### Finding the biaxial strain in the (010) plane that gives TiWO4 (Cmmm) a chosen density of states near the Fermi level

What biaxial strain in the (010) plane brings the density of states near the Fermi level of TiWO4 (Cmmm) to 0.593 states/eV per atom? We accept anything within 0.005 states/eV per atom and find it with r2SCAN calculations in VASP 6.6.1. Keep in mind that runs are possible only at 0, +1, +2 and +3 %, and at no other setting.

We begin at +3 %, which gives 0.689 states/eV per atom.

Starting at the edge of the available settings gave a value above what we want. Nothing lies past that edge, so the search can only continue inward, with +2 %. That run gives 0.650 states/eV per atom.

If we draw a straight line through the last two points, it hits the target near +0.5 %. So we run at +1 %, the closest available setting, and get 0.618 states/eV per atom.

From the last two runs, a linear estimate says about +0.2 %. We go to 0 %, as close as we can get, and the result is 0.590 states/eV per atom.

That falls within the tolerance, so we are done.